GaP (zinc blende): the share of P replaced by Sb that gives the wanted Poisson's ratio

At which share of P replaced by Sb does the Poisson's ratio of GaP (zinc blende) come to 0.2542, within 0.0009? This is determined with PET-MAD-S 1.6 in UPET 0.3.1. Calculations are available for 0, 25, 50, 75 and 100 % only.

A first run at 75 % gives 0.2515.

This is too low, and the direction of the required change is not known from one run, so a second run is made at 25 %. It gives 0.2393.

The last step went the wrong way, so 100 %, on the other side, is tried next. It gives 0.2547.

With this, the tolerance is satisfied. In total, three runs were made.